The question addressed here is at which isotropic strain the band gap of CuI (zinc blende) reaches 1.83 eV, within 0.01 eV. It is answered by r2SCAN calculations in the unnamed code. The set of settings at which runs are possible is limited to -3, -2.5, -2, -1.5, -1, -0.5 and 0 %.

The first run, at −1.5 %, gives 1.81 eV.

This is below the target. To establish which way the value changes, a second run is made at −2 %, with the result 1.86 eV. Between −2 % and −1.5 %, two neighbouring settings, the result passes through the target value of 1.83 eV, yet neither setting gives a result within the tolerance. −1.5 % is the closer of the two, with 1.81 eV. By linear interpolation, the target would be reached at about −1.70 %.